We sought the pressure at which the minimum direct gap of Na4SrTe2F2 (P4/mmm) reaches 0.74 eV, within 0.02 eV. The minimum direct gap was calculated with r2SCAN+D3(BJ) in GPAW. Only 0, 1, 2 and 4 GPa are available as settings for the runs.

Starting at 0 GPa, we obtain 1.07 eV.

The result of the first run was too high. That run used a setting at the end of the range, so only one side was left to search. With 1 GPa, the value was 0.83 eV.

The step was in the right direction but too short. A run at 2 GPa gives 0.73 eV.

The search stops here, since the result matches 0.74 eV within the tolerance.